The aim is the strain along [110] under uniaxial stress at which TaNbC2 (P4/mmm) has a volume per atom of 11.02 Å³ (tolerance 0.01 Å³). Runs were done with WC in SIESTA 5.4.2. There are no runs outside -0.75, 0, +0.75 and +1.5 %, so intermediate settings cannot be checked.

Starting at 0 % gives 11.07 Å³. The last value is too high, and stretching a crystal usually gives it more volume. The next setting is therefore −0.75 %, with a result of 11.02 Å³. This meets the target within the tolerance. Total: two runs.